Finding the thickness of a film with (11-20) faces that gives AlGa2As3 (P3m1) the wanted ionisation energy

Here's a search for the thickness of a film with (11-20) faces at which AlGa2As3 (P3m1) has an ionisation energy of 5.631 eV (tolerance 0.020 eV). All runs are r2SCAN, done in VASP. Only 4, 6, 8 and 10 Å are available as settings for the runs, so intermediate values can't be checked directly.

At 10 Å, the first calculation comes out at 5.319 eV. That first value was too low, and because it came from the setting at the edge of the range, there's just one direction left to try. 8 Å came next and gave 5.366 eV. That was a step in the right direction but too small. At 6 Å, further on, the result is 5.396 eV. Still not there, though the change went the right way. The next run, at 4 Å, gives 5.623 eV. That's within the tolerance, so the search is done.